**Screening crystals of space group P-4m2 by minimum optical phonon frequency**

Goal: a minimum optical phonon frequency of 145.50 cm⁻¹, within 3.00 cm⁻¹, among 15 crystals of space group P-4m2. The minimum optical phonon frequency comes from EAM calculations in LAMMPS, one candidate at a time.

For each candidate, the table below lists the volume per atom from earlier calculations.

\begin{tabular}{lr}
\hline
candidate & volume per atom (Å³) \\
\hline
Fe3Co2Pt7 & 13.2 \\
FePd3Pt4 & 14.4 \\
FeCo3Cu3W & 12.0 \\
Co3Ni3Cu2 & 11.2 \\
Fe2Co3Au3 & 13.4 \\
Co3Ni3Pt2 & 11.6 \\
Fe2Co3Pt3 & 12.4 \\
Fe4Ni7Pt5 & 11.9 \\
Fe2Co3Ni3 & 11.2 \\
AlFeCu3Pd3 & 13.7 \\
Co3Pd3PtW & 13.7 \\
FeCo3Ni3Pd & 11.7 \\
Co2Ni3Cu3 & 11.3 \\
Fe2Co3Cu3 & 11.6 \\
Fe3Pd3Pt2 & 13.4 \\
\hline
\end{tabular}

Among crystals of space group P-4m2, the volume per atom and the minimum optical phonon frequency have mostly moved in opposite directions in earlier results: where the volume per atom is larger, the minimum optical phonon frequency is usually lower. The search uses this as a guide. Starting with FePd3Pt4, the minimum optical phonon frequency is 87.69 cm⁻¹. Too low, so I pick Fe2Co3Pt3, whose volume per atom is smaller at 12.4 Å³. Its result is 88.23 cm⁻¹. The result is below the target. I turn to a crystal with a smaller volume per atom, Co3Ni3Cu2 (11.2 Å³), which gives 145.43 cm⁻¹. The search is complete after three runs, since this crystal is the one that was looked for.